Finding a crystal with a specified bulk modulus among crystals of three elements

The goal is a crystal with a bulk modulus of 231.69 GPa, within 7.00 GPa. The candidates are 9 crystals of three elements. We compute them one after another with SevenNet-0 in SevenNet 0.13.0. For each candidate, the volume per atom is known from previous calculations. These values are shown below.

\begin{tabular}{lr}
\hline
candidate & volume per atom (Å³) \\
\hline
Si2Ge2Sn (Cm) & 24.34 \\
CoRuSi2 (P2\_1) & 12.06 \\
Sc2GaN3 (P-3m1) & 10.83 \\
LiCuPt (Imma) & 15.37 \\
TaCo2Ag (P4/mmm) & 13.87 \\
ZrSi3C4 (P3m1) & 11.81 \\
CrMoC2 (P-3m1) & 9.68 \\
WSiC2 (P3m1) & 11.54 \\
Ba3SeO2 (P-3m1) & 26.41 \\
\hline
\end{tabular}

The choice of candidates follows a trend in earlier results for crystals of three elements. There, a larger volume per atom mostly comes with a lower bulk modulus. Our first candidate, Si2Ge2Sn, yields 56.63 GPa. Since the value is below the target, we try CrMoC2, with a smaller volume per atom of 9.68 Å³. This gives 257.59 GPa. The last two results define a straight line. It meets the target at a volume per atom of roughly 11.57 Å³. We take WSiC2 (11.54 Å³), the nearest candidate left, and obtain 229.70 GPa. This lies within the tolerance, so this crystal is the one looked for.